For CaTe (rock salt), the thickness of a film with (001) faces is sought that brings the minimum direct gap to 1.48 eV, within 0.01 eV, using PBEsol+D3(BJ) calculations in VASP. All calculations use structures previously relaxed with PBEsol. The accessible settings are limited to 9.4, 12.6, 15.7 and 18.9 Å.

The search starts at 12.6 Å, which gives 1.58 eV.
Above the target, and with one run the way to go is unclear. The run at 18.9 Å gives 1.48 eV.
This matches the target within the tolerance. The search ends here, after two runs.